Adjustment of biaxial strain in the (0001) plane to reach a specified maximum zone-centre phonon frequency without LO shift for ScGaIn2O6 (R3)

The biaxial strain in the (0001) plane required for the maximum zone-centre phonon frequency without LO shift of ScGaIn2O6 (R3) to reach 613.71 cm⁻¹, within a tolerance of 2.00 cm⁻¹, is located by a series of SevenNet-l3i5 runs in SevenNet. Only the settings -3.6, -2.4, -1.2 and 0 % were accessible to the calculations.

The search is started at 0 %, where 597.50 cm⁻¹ is obtained. The value from the first run at an extreme setting was found to be too low, which left settings on one side only. -1.2 % was taken next and gave 613.06 cm⁻¹. The target of 613.71 cm⁻¹ is thus met within the tolerance, and no further runs were required.